This search aims to find which of 14 crystals that contain tungsten reaches an effective hole mass of 0.92 mₑ, to within 0.03 mₑ. The calculations use PBE+D3(BJ) in VASP, one crystal after another. The table below gathers the minimum direct gap of each candidate, taken from earlier calculations.

```
candidate	structure	minimum direct gap (eV)
WMo2SeS5	P3m1	1.48
W4Se7S	R3m	1.34
WMo3Se8	Imm2	1.15
WMo3Se2S6	Pm	1.31
W2TeSe3	P2_1/m	0.99
WMo3Se8	Pmm2	1.04
WSeS	R3m	1.81
W3MoTe3Se4S	Pm	0.82
W2TeS3	Imm2	0.77
W4SeS7	Cm	1.44
WMoTe2Se2	Imm2	0.92
W3MoS8	R3m	1.65
NbReWS6	Cm	1.02
WS2	P6_3/mmc	1.83
```

In earlier calculations on crystals that contain tungsten, a larger minimum direct gap has mostly been accompanied by a smaller effective hole mass, which gives the search a sensible direction. First in line is W3MoTe3Se4S, with a calculated effective hole mass of 1.12 mₑ. That is too high, so the next candidate should have a larger minimum direct gap: WMo3Se8 (Imm2), with 1.15 eV. It gives 0.93 mₑ. That falls inside the tolerance, so this is the crystal the search set out to find.